The aim was a minimum direct gap of 0.40 eV for Se (P3_221), with a tolerance of 0.02 eV, reached by varying the biaxial strain in the (0001) plane. All runs were done in VASP at the PBE+D3(BJ) level. Runs were available for -2, -1, 0, +1 and +2 %, and only for these.

The first run, at +1 %, gave 0.61 eV. Since the result was too high and a single run gave no direction, a second run followed at 0 %. The result was 0.51 eV. A straight line through the last two runs reached the target at about -1.1 %. The nearest available setting was -1 %, which gave 0.40 eV. The search ended here, since the result was within the tolerance.